The question is at which shear strain between [001] and [110] the band gap of MgTe (zinc blende) reaches 2.089 eV, within 0.010 eV. I answered it with PBEsol calculations in Quantum ESPRESSO 7.5. Any run would have to use one of 0, +2.25, +4.5 and +6.75 %.

The first run, at 0 %, gives 2.352 eV. Since the first run already used a setting at the end of the range, there was nowhere to go but back. Its value had been too high. I moved to +4.5 %. That run gives 2.189 eV.

Drawing a straight line through the last two points puts the target near +7.3 %. The nearest setting I can use is +6.75 %. It gives 2.091 eV. This one is within the tolerance. The search is finished.